Tuning the density of Ag2O (Pn-3m) by pressure

I want to find the pressure at which Ag2O (Pn-3m) has a density of 7.5 g/cm³, within 0.1 g/cm³. For this, I run WC calculations in SIESTA 5.4.2. The protocol allows runs at 0, 3, 6 and 12 GPa and at no other settings.

I begin with a run at 0 GPa and obtain 7.3 g/cm³.

So far the value is too low. It is known that pressure raises the density. I therefore choose 3 GPa as the next setting and obtain 7.5 g/cm³.

This is within the tolerance, so I stop here.